For Al2AsP (R3m), I'm looking for the thickness of a film with (11-20) faces that gives a band gap of 0.80 eV ± 0.01 eV, using PBEsol in GPAW 26.7.0. For this check, the available settings are 5.9, 9.9, 13.8 and 17.8 Å, so the answer has to come from one of those.

At 17.8 Å the result is 0.90 eV. First run: an extreme setting, and the value is too high. There is nothing further out in that direction, so the search moves the other way. 9.9 Å gives 0.77 eV. The results at 9.9 Å and 17.8 Å bracket the target. The run at 13.8 Å, which lies between them, gives 0.80 eV. Good enough. The search ends here, after three runs in total.